The question is which of 14 crystals that contain sulfur has a density of 5.3 g/cm³, within 0.1 g/cm³. We calculate the density one candidate at a time with MACE-MPA-0+D3(BJ) in MACE 0.3.16.

The table gives the mean atomic mass of each candidate, which is known in advance.

| candidate | mean atomic mass (u) |
|---|---|
| CdSbS2Br (C2/m) | 76 |
| GaInS3 (R3c) | 56 |
| RbLaS2 (R-3m) | 72 |
| As4Te3S3 (R3m) | 78 |
| NaLiY2S4 (P1) | 42 |
| CdS (P6_3mc) | 72 |
| Zr2HfTiS8 (C222) | 55 |
| ZrHf2Se5S (P3m1) | 97 |
| Hf2Se3S (Pm) | 104 |
| SiS2 (P2_1/c) | 31 |
| Sn3Se2S4 (P3m1) | 71 |
| ZrPtS4 (P-3m1) | 69 |
| Zn2CdHgS4 (Pm) | 72 |
| Ga4TeSeS2 (Cm) | 69 |

Among crystals that contain sulfur, those with a higher mean atomic mass mostly have a higher density as well, judging by earlier results. That shapes which candidate we try.

For the first candidate, SiS2, the density is 2.2 g/cm³. We fell short, so the next pick has a higher mean atomic mass. That is CdSbS2Br, with 76 u, giving 5.1 g/cm³. A straight line through the last two results puts the target at a mean atomic mass of about 79 u. Of the crystals left, As4Te3S3 comes nearest, at 78 u, and it gives 5.2 g/cm³. This crystal fits the requirement, which wraps up the search after three runs.